## ZrHfTiSiO8 (P2): density controlled by biaxial strain in the (100) plane

At which biaxial strain in the (100) plane does ZrHfTiSiO8 (P2) attain a density of 5.68 g/cm³, to within 0.01 g/cm³? This was determined from LDA calculations performed with SIESTA 5.4.2. Calculations are available only at the following settings: -2, -1, 0, +1 and +2 %.

The search started at 0 % with a result of 5.63 g/cm³. Because stretching a crystal usually lowers its density, a value that is too low indicates on which side the target lies. The next run was therefore made at -1 % and yielded 5.68 g/cm³. This agrees with the target of 5.68 g/cm³ within the tolerance, and the search ends after two runs.